For 12 crystals of four elements, the aim was to find one with a density of 6.046 g/cm³, within 0.300 g/cm³. The density was obtained one candidate at a time, with PET-OMat-S in UPET 0.3.1.

The following table lists the mean atomic mass of each candidate, as already known:

| candidate | structure | mean atomic mass (u) |
|---|---|---|
| AlGaIn2P4 | Cm | 56.28 |
| RbAgC2N2 | R-3 | 40.90 |
| CoCuAuPt | Pmm2 | 128.63 |
| Zn2Si2As3P | C2 | 55.33 |
| GaIn3Sb2N2 | Pm | 85.71 |
| GeBiSbTe4 | I-4m2 | 130.54 |
| BaZrAl2O6 | P4/mmm | 37.85 |
| Ti2Ta2VN5 | P-6m2 | 57.86 |
| Ta2NbCo8Mo | P3m1 | 85.19 |
| Be4CdSe4S | Imm2 | 49.64 |
| In4Sb2AsP | Pm | 101.09 |
| NaInPtPb | F-43m | 135.02 |

Among crystals of four elements, earlier results indicate that the density is mostly higher where the mean atomic mass is higher. This served as a guide in the search.

First, Ta2NbCo8Mo was calculated, with a result of 11.324 g/cm³. The result exceeded the target, and BaZrAl2O6, whose mean atomic mass was 37.85 u, was chosen for its lower mean atomic mass. It gave 5.828 g/cm³. The tolerance is met, so this is the crystal that was being looked for.